### The band gap across crystals with the zinc-blende structure: finding a match

Our goal is a crystal with a band gap of 2.6 eV, within 0.2 eV, among 12 crystals with the zinc-blende structure. With HSE03 in VASP, we calculate one candidate at a time until we find one. The crystal structures used here had been relaxed beforehand with PBE. For each candidate we already know the mean atomic mass, as listed below.

| candidate | mean atomic mass (u) |
|---|---|
| InSb | 118.3 |
| SiGe | 50.4 |
| TlCl | 119.9 |
| BeTe | 68.3 |
| TiGe | 60.2 |
| InN | 64.4 |
| GaN | 41.9 |
| BN | 12.4 |
| CuCl | 49.5 |
| AlN | 20.5 |
| BiSb | 165.4 |
| SiC | 20.0 |

Among crystals with the zinc-blende structure, earlier results show that the band gap is mostly smaller when the mean atomic mass is higher, which gives us a sensible order in which to test the candidates.

We begin the search with AlN, obtaining a band gap of 4.3 eV.

The result lies above the target. Following the rule of thumb, we pick a crystal whose mean atomic mass is higher, namely InN (64.4 u), and obtain 0.2 eV.

From the last two results, a linear estimate gives a mean atomic mass of roughly 38.7 u. Among the candidates left, GaN is nearest with 41.9 u. The result is 2.6 eV.

This matches the target of 2.6 eV, so the search stops after three runs.